To identify which of 8 crystals of space group Imma had a transverse speed of sound of 2.15 km/s within 0.03 km/s, the candidates were calculated individually with PET-OMat-S in UPET 0.3.1.

Earlier calculations had already provided the volume per atom for each candidate, as shown below.

| candidate | volume per atom (Å³) |
|---|---|
| Li2ZrTi | 20.303 |
| YScN2 | 13.178 |
| LiSbTe2 | 28.552 |
| WSnS4 | 23.709 |
| LaAlRu | 20.192 |
| KPbP | 28.918 |
| ZrFePd | 16.258 |
| KPbBi | 36.974 |

The choice of candidates was guided by earlier results for crystals of space group Imma, in which the transverse speed of sound was mostly lower where the volume per atom was larger. The first candidate was YScN2, whose transverse speed of sound came out as 5.03 km/s. Being too high, the result led to the choice of LiSbTe2, a crystal with a larger volume per atom of 28.552 Å³, which yielded 1.90 km/s. The value lay below the target, so the search moved to a smaller volume per atom. For WSnS4, with 23.709 Å³, the calculation gave 2.15 km/s. With this result the search was complete, as the crystal met the target.